## Which of the crystals that contain tantalum has the mean nearest-neighbour distance we need

To find a crystal with a mean nearest-neighbour distance of 2.9579 Å (within 0.0300 Å) among 10 crystals that contain tantalum, I ran PET-OMat-S calculations in UPET 0.3.1, one candidate after another. The mean atomic mass of every candidate is already known and is listed below.

```
candidate	mean atomic mass (u)
Ta2InSnS4 (P-6m2)	90.5
TaCrO4 (I4_1md)	49.5
ZrTaSi2 (Pmc2_1)	82.1
Ta4AsP3 (C2)	111.5
Ti3TaSi3Ge (Pm)	60.2
Li2TaVO6 (P4/m)	34.2
Ta4NbC4 (I4/m)	96.1
TaNb (P2_1/m)	136.9
TaAg3 (Cu3Au type)	126.1
TaNb4C5 (R-3m)	61.3
```

Past results for crystals that contain tantalum show the mean atomic mass and mean nearest-neighbour distance rising together for the most part, with a higher mean atomic mass generally meaning a larger mean nearest-neighbour distance. That shaped the order of the search.

I started with Li2TaVO6, which came out at 1.9964 Å. That is too low, so the next candidate had a higher mean atomic mass: TaAg3, at 126.1 u. It gave 2.9517 Å. This crystal fits the target, so no further candidates needed checking.